The share of In replaced by Al is sought at which the mean nearest-neighbour distance of Ga2In3Sb5 (C2) comes to 2.718 Å, to within 0.004 Å. Runs use SevenNet-l3i5 with SevenNet. The entries for this crystal cover 0, 33.3, 66.7 and 100 % and no other settings.

A first calculation at 0 % yields 2.746 Å. Because the first run, at the end of the range, gave too high a value, all remaining candidates lie on one side. The next is 33.3 %, with a result of 2.727 Å. Since the last step fell short in the right direction, the search moves on to 100 %. The result is 2.682 Å. The target lies between the results at 33.3 % and 100 %, so 66.7 % is next. It gives 2.706 Å. Settings 33.3 % and 66.7 % are adjacent and their results enclose the target of 2.718 Å. Neither lies within the tolerance, so the search ends without a match. The nearest result is 2.727 Å, from 33.3 %. Interpolating linearly gives about 48 %.